The goal is a surface energy of 2.761 J/m² for W2MoSi6 (C2/m), within 0.002 J/m², by adjusting the thickness of a film with (100) faces. The runs below were done with PBEsol in Quantum ESPRESSO. Of all the settings one might want, only 3.9, 7.8, 11.7 and 15.7 Å can actually be computed.

The first calculation is at 7.8 Å and yields 2.708 J/m². The result falls short of the target, but one point gives no direction. A run at 15.7 Å gives 2.767 J/m². The target lies between the results at 7.8 Å and 15.7 Å, so the next run is at 11.7 Å, between the two. It gives 2.761 J/m². That falls within the tolerance around the target, which ends the search.

To keep track, this table collects each run mentioned above in chronological order.

| thickness (Å) | surface energy (J/m²) |
|---|---|
| 7.8 | 2.708 |
| 15.7 | 2.767 |
| 11.7 | 2.761 |